Adjusting the strain along [100] under uniaxial stress to reach a target minimum direct gap in OsSbS (P2_1/c)

A value of the strain along [100] under uniaxial stress is looked for at which the minimum direct gap of OsSbS (P2_1/c) lies within 0.01 eV of 1.27 eV. The calculations are done in SIESTA 5.4.2 with LDA. The structures were not relaxed in these calculations. They had already been relaxed with PBEsol. The choice of settings is limited, since a run can be set up only at 0, +1.5, +3 and +4.5 %.

A value of 1.32 eV is found in the first run, which is made at 0 %. The first run was made at an end of the range, and the value obtained was too high. Only the settings on one side therefore remain, so +3 % is tried next. It gives 1.19 eV. From the last two runs, a straight line gives about +1.2 % for the target. The closest available setting, +1.5 %, is chosen, and 1.27 eV is found. The difference from the target, 1.27 eV, is now within the tolerance, so the search can be ended.